Which strain along [1-100] under uniaxial stress gives MoSeS (P-6m2) a volume per atom of 18.168 Å³? The tolerance is 0.010 Å³. Runs with PBE+D3(BJ) in VASP settle this. Each run must use one of the settings -2.4, -1.6, -0.8 and 0 %.

The search starts at 0 %. The value there is 18.446 Å³. The value so far is too high. It is known that stretching a crystal usually gives it more volume. The next setting is chosen on the side this points to. That setting is -0.8 %. It gives 18.352 Å³. A straight line through the last two runs reaches the target at about -2.37 %. The nearest available setting is -2.4 %. It gives 18.167 Å³. This is close enough to the target. No further runs are needed.

Every run is listed in the table that follows. The rows keep the order in which the runs were made.

```
strain (%)  volume per atom (Å³)
0                         18.446
-0.8                      18.352
-2.4                      18.167
```